## Finding the pressure at which NbN (NiAs type) reaches a chosen volume per atom

Calculations with PBEsol in GPAW 26.7.0 are used to find out which pressure brings the volume per atom of NbN (NiAs type) to 9.921 Å³, to within 0.020 Å³. Only a fixed set of settings is available for the runs, namely 0, 5, 10, 15 and 20 GPa.

The value at 0 GPa, the first setting tried, is 10.374 Å³. At this stage the value is too high. Since pressure lowers the volume per atom, the search moved to 10 GPa, and the calculation there gave 10.093 Å³. Following a straight line through the last two points, the target should be reached at about 16.1 GPa. At 15 GPa, the closest setting available, the result is 9.966 Å³. The change went the right way without reaching the target. Going further, to 20 GPa, gives 9.847 Å³. No setting gives a result within the tolerance. The settings 15 GPa and 20 GPa are next to each other, and the target of 9.921 Å³ falls between their results. Of the two, 15 GPa comes closest with 9.966 Å³, and a linear interpolation places the target at roughly 16.9 GPa.

For reference, the runs described so far are summarised below in the order in which they were done.

<table>
<tr><th>pressure (GPa)</th><th>volume per atom (Å³)</th></tr>
<tr><td>0</td><td>10.374</td></tr>
<tr><td>10</td><td>10.093</td></tr>
<tr><td>15</td><td>9.966</td></tr>
<tr><td>20</td><td>9.847</td></tr>
</table>